## Which of the crystals of space group P4/mmm has the wanted density

This search looks among 13 crystals of space group P4/mmm for one with a density of 6.34 g/cm³, within 0.30 g/cm³. Candidates are calculated one by one with PBE in VASP.

All candidates have a known mean atomic mass. The table gives these values.

| candidate | mean atomic mass (u) |
|---|---|
| ScGaN | 43 |
| PtIr2 | 193 |
| GaBiTe2Se | 123 |
| PTe3 | 103 |
| LiBH4 | 4 |
| NaMo | 59 |
| Ga2As2Te | 83 |
| La4HfO | 125 |
| AgSb2 | 117 |
| LaSiO | 61 |
| ScW | 114 |
| Mg4Br | 35 |
| Al5Co3Ni2 | 43 |

For crystals of space group P4/mmm, earlier results link the mean atomic mass and the density. A higher mean atomic mass mostly means a higher density. The choice of candidates follows this rule.

For Mg4Br, the first candidate, the calculated density is 1.93 g/cm³. The result is below the target. The next choice is Ga2As2Te, with a higher mean atomic mass of 83 u. It gives 6.18 g/cm³. This crystal is the one we looked for. The search ends here.